Our aim is a lattice parameter c of 20.81 Å for ZnTe (P6_3mc), within 0.02 Å. The setting to vary is the pressure, and each run is a PBEsol calculation in the unnamed plane-wave code. Runs can be done at 0, 1, 2 and 4 GPa, but not at any setting in between or beyond.

The first run, at 4 GPa, gives 20.58 Å.

The value we have is too low, and we know that pressure usually shortens the lattice parameters. That points us to 1 GPa. This run gives 20.91 Å.

A straight line through the last two runs reaches the target at about 1.9 GPa. The nearest available setting is 2 GPa, which gives 20.80 Å.

That falls close enough to 20.81 Å, and the search is done.